Finding the biaxial strain in the (10-10) plane that gives GaInO3 (R32) a wanted density

At which biaxial strain in the (10-10) plane does the density of GaInO3 (R32) reach 6.945 g/cm³, within 0.020 g/cm³? We answer this with PBEsol calculations in VASP. Keep in mind that runs can be done at -1.5, 0, +1.5 and +3 % and nowhere in between.

We start at 0 % and get 6.886 g/cm³. The current value is too low. Since stretching a crystal usually lowers its density, we choose -1.5 %, and the result is 6.999 g/cm³. Here the search ends without a match. The results for -1.5 % and 0 % bracket 6.945 g/cm³, but neither is close enough. The best available is -1.5 %, giving 6.999 g/cm³. Straight-line interpolation puts the target at about -0.8 %.